**Screening crystals of three elements for mean nearest-neighbour distance**

To find which of 13 crystals of three elements has a mean nearest-neighbour distance of 2.9307 Å within 0.0300 Å, candidates are calculated singly with SevenNet-l3i5 in SevenNet.

For each candidate, the mean atomic mass is known in advance:

```
candidate         structure  mean atomic mass (u)
Sc2SnO5                Pnma                  36.1
In3As2N                P3m1                  84.7
Mn2NiTe4             spinel                  97.0
Zr3SiO8                Pmm2                  35.8
Co5NiRu                  Cm                  64.9
InAgAu4                  R3                 168.4
Sr2SnO4                Cmce                  51.1
MgTiO3     cubic perovskite                  24.0
MgIn2N2                R-3m                  56.4
Ni2PtSi6              P-3m1                  53.4
Zn2Sn2C3                R3m                  57.7
TaV3B4                 Imm2                  47.1
CaBrCl                 Cmmm                  51.8
```

Earlier data on crystals of three elements show that the mean nearest-neighbour distance is mostly larger where the mean atomic mass is higher. This holds for crystals of three elements and directs the search.

The first candidate is In3As2N, with a mean nearest-neighbour distance of 2.4239 Å. With the value too low, the next candidate is InAgAu4, with a higher mean atomic mass (168.4 u). It yields 2.9476 Å. This crystal satisfies the target, and no further candidates are needed.